The question here is which biaxial strain in the (11-20) plane brings the band gap of MoSe2 (P6_3/mmc) to 1.445 eV, with a tolerance of 0.020 eV. The runs were done with G0W0@HSE06 in VASP. All calculations start from structures relaxed with HSE06+D3. Keep in mind that runs can be done only at -3, -1.5, 0, +1.5 and +3 %.

At 0 %, the first result is 1.418 eV.

We are below the target and cannot yet tell which way to move, so we run at +3 %. The result is 1.563 eV.

The runs at 0 % and +3 % bracket the target. A run at +1.5 %, between the two, gives 1.494 eV.

Neither 0 % nor +1.5 % gives a result within the tolerance, although the target of 1.445 eV lies between them and no setting lies between the two. Of these, 0 % is closest, with 1.418 eV. Drawing a straight line between the two results, the target would be reached at about +0.5 %.

For reference, here are all the runs in the order they were carried out.

```
strain (%)	band gap (eV)
0	1.418
3	1.563
1.5	1.494
```